Matching a target minimum direct gap within a set of sheets that contain gallium

Which of 12 sheets that contain gallium has a minimum direct gap of 1.575 eV, within 0.030 eV? To find out, we calculate the minimum direct gap for one candidate after another with PBE+D3(BJ) in the unnamed plane-wave code.

For each candidate, the mean nearest-neighbour distance is known from earlier work, and the table below summarises it.

```
candidate                               form  mean nearest-neighbour distance (Å)
Ga3In3Te4Se2                        2 layers                               2.6280
Ga6TeSe3S2                          2 layers                               2.4399
Ga2SeS                              4 layers                               2.3932
Ga3SeS2                         single layer                               2.3689
AlGaTe2                             2 layers                               2.5769
GaS                                 4 layers                               2.3413
GaInSe2        turned 180°, Se over a hollow                               2.5719
GaIn3Se4                            2 layers                               2.5871
GaIn3Se3S                           2 layers                               2.5421
GaInSeS                             3 layers                               2.5068
GaSe                 turned 180°, Se over Ga                               2.4602
AlGa2In3Se3S3                       2 layers                               2.4907
```

Earlier results for sheets that contain gallium show that those with a larger mean nearest-neighbour distance mostly have a smaller minimum direct gap, and this guides which candidate to try next.

A first calculation for GaIn3Se3S gives a minimum direct gap of 1.203 eV. Below target. The next choice is GaSe, with a smaller mean nearest-neighbour distance of 2.4602 Å. Its result is 1.574 eV. This crystal therefore fulfils the search, which ends after two runs.